Selection of a crystal from crystals that contain oxygen for a set effective electron mass

A search was made among 12 crystals that contain oxygen for an effective electron mass of 1.62 mₑ, within 0.05 mₑ, with each candidate calculated in turn using HSE06 in the unnamed code. The following table records the minimum direct gap of the candidates, taken from calculations made earlier.

| candidate | structure | minimum direct gap (eV) |
|---|---|---|
| ScGaB2O6 | R-3 | 6.7 |
| Lu2ScAlO6 | C2/m | 5.6 |
| Bi2SeO2 | I4/mmm | 2.2 |
| La2ScGaO6 | C2/m | 5.8 |
| ScAlIn2O6 | C2/m | 3.2 |
| SrSnO3 | Pnma | 3.6 |
| BaTiO3 | R3m | 4.6 |
| BaHfAl2O6 | R32 | 4.8 |
| Cu2O | Pn-3m | 2.0 |
| LuScB2O6 | R-3 | 6.6 |
| Na2TaNbO6 | R3 | 4.3 |
| BaSiO3 | cubic perovskite | 3.3 |

Among crystals that contain oxygen, a larger minimum direct gap had been found mostly to go with a larger effective electron mass in earlier results. The search made use of this trend.

1. For BaTiO3, the first candidate, the calculated effective electron mass was 1.28 mₑ.
2. The value lay below the target, so the search moved to a larger minimum direct gap. For Lu2ScAlO6, with 5.6 eV, the calculation gave 0.53 mₑ.
3. The outcome for Lu2ScAlO6 did not follow the rule of thumb, showing that the minimum direct gap was only a partial guide, and the search continued. Being too low, the result led to the choice of ScGaB2O6, a crystal with a larger minimum direct gap of 6.7 eV, which yielded 1.60 mₑ.

The value agreed with the target of 1.62 mₑ, so this crystal was taken as the one sought.